At what biaxial strain in the (001) plane does the density of ZrHf2NbO8 (Pmm2) come to 8.55 g/cm³, within 0.03 g/cm³? I answered this with PBE calculations in VASP. Because the available runs cover just -2, -1, 0, +1 and +2 %, the question can only be answered to the resolution of these settings.

I started at 0 %, which gives 8.28 g/cm³. It is known that stretching a crystal usually lowers its density. As the result up to this point was too low, this pointed towards −2 %, which gave 8.53 g/cm³. This is close enough to 8.55 g/cm³ to meet the tolerance, and so the search ended.